## Picking out a crystal with the right lattice parameter c from crystals of space group Pmm2 that contain sulfur

The task is to pick, from 11 crystals of space group Pmm2 that contain sulfur, a crystal whose lattice parameter c is 8.477 Å, give or take 0.050 Å. Each candidate is calculated in turn with LDA, using SIESTA. The table below lists the mean atomic mass of each candidate, which is already known:

| candidate | mean atomic mass (u) |
|---|---|
| NbMo3S8 | 53 |
| Mg2ZnHgTe3S | 91 |
| W3MoS8 | 75 |
| LiZr2BiS6 | 59 |
| WMoSn2S8 | 64 |
| V2WMoS8 | 53 |
| VW2MoS8 | 64 |
| TaNbW2S8 | 75 |
| VReMo2S8 | 57 |
| MgZn3S4 | 44 |
| Sn4TeSe2S | 99 |

Among crystals of space group Pmm2 that contain sulfur, a higher mean atomic mass mostly goes together with a larger lattice parameter c, as earlier results show. This gives us a useful hint for choosing the next candidate.

We begin the search with NbMo3S8. The result is 5.493 Å. Too low, so next comes Sn4TeSe2S with a higher mean atomic mass of 99 u, giving 8.472 Å. We can stop here: this crystal meets the target of 8.477 Å.